The task is to pick from 11 crystals that contain zinc the one whose transverse speed of sound is 2.72 km/s, to within 0.06 km/s. Each candidate in turn is calculated with SevenNet-0, using SevenNet. The volume per atom of every candidate is known from earlier calculations. The table lists them.

| candidate | structure | volume per atom (Å³) |
|---|---|---|
| Mg2ZnCd3S6 | P2/m | 19.844 |
| LaZnGa | P-6m2 | 23.458 |
| ZnBe2Cd2Te5 | R3m | 29.066 |
| Mg3Zn2CdS6 | Pm | 22.600 |
| Zn3Ga2GeO8 | Cm | 11.154 |
| ZrZn2 | cubic Laves | 16.985 |
| Mg3ZnO4 | P2/m | 9.775 |
| Ba2ZnS3 | P-6 | 37.678 |
| MgZnSe2 | P3m1 | 25.315 |
| ZnSiO3 | Ibam | 14.441 |
| Zn2Cd2SeS3 | P3m1 | 23.918 |

Among crystals that contain zinc, those with a larger volume per atom mostly have a lower transverse speed of sound, according to earlier results. The search follows this. The first candidate is Mg3ZnO4. Its transverse speed of sound comes out as 4.38 km/s. Since the value is too high, the next candidate has a larger volume per atom. That is MgZnSe2, with 25.315 Å³. Its result is 2.14 km/s. A straight line through the last two results puts the target at a volume per atom of about 21.291 Å³. The closest remaining candidate is Mg3Zn2CdS6, at 22.600 Å³. It gives 2.71 km/s. That matches the target of 2.72 km/s. The search ends here.